Finding the biaxial strain in the (001) plane at which Nb2AsP (Cc) reaches a target in-plane stress

The goal is an in-plane stress of 5.51 GPa for Nb2AsP (Cc), within 0.60 GPa, by adjusting the biaxial strain in the (001) plane. The runs below were done with MACE-MPA-0 in MACE 0.3.16. Of all the settings one might want, only -1.6, -0.8, +0.8 and +1.6 % can actually be computed.

The first calculation is at +0.8 % and yields 2.82 GPa. Here it helps to recall that more stretching needs more tensile stress. The value is currently too low, so the next run uses +1.6 % and gives 5.36 GPa. That falls within the tolerance around the target, which ends the search.